**Selecting among crystals of three elements by minimum direct gap**

Using DD-RSH-CAM in VASP 6.6.1, we calculate the minimum direct gap of 10 crystals of three elements one by one until a value of 4.41 eV, within 0.20 eV, is found. Prior to these calculations, the structures were relaxed with HSE06. The mean atomic mass, known beforehand for all candidates, is given in the table below.

| candidate | structure | mean atomic mass (u) |
|---|---|---|
| KNbO3 | P4mm | 36 |
| TiPbS3 | P4mm | 70 |
| MgCdS2 | P-4m2 | 50 |
| Li4BrN | R-3m | 20 |
| Sr2SnO4 | I4/mmm | 51 |
| Al5Sb3Te3 | Pmm2 | 80 |
| AgBF4 | Cmcm | 32 |
| CaHfN2 | P4/nmm | 62 |
| SrWS4 | I4_1/a | 67 |
| MgSiAs2 | I-42d | 51 |

The choice of candidates follows a trend from earlier results for crystals of three elements: a higher mean atomic mass mostly comes with a smaller minimum direct gap. Al5Sb3Te3 is calculated first and gives a minimum direct gap of 1.57 eV. Being below the target, the result calls for a lower mean atomic mass. The next candidate, CaHfN2 at 62 u, gives 3.12 eV. From the last two results, a linear estimate suggests a mean atomic mass of about 47 u. Among the remaining crystals, MgCdS2 (50 u) is closest, and its value is 3.91 eV. A straight line through the two most recent results meets the target at a mean atomic mass near 42 u. The nearest remaining candidate, KNbO3 with 36 u, gives 4.80 eV. No untried candidate has a mean atomic mass in the interval from 36 u to 50 u, which is where the results and the search rule locate the wanted crystal. The search therefore stops here. The nearest result was that of KNbO3, 4.80 eV.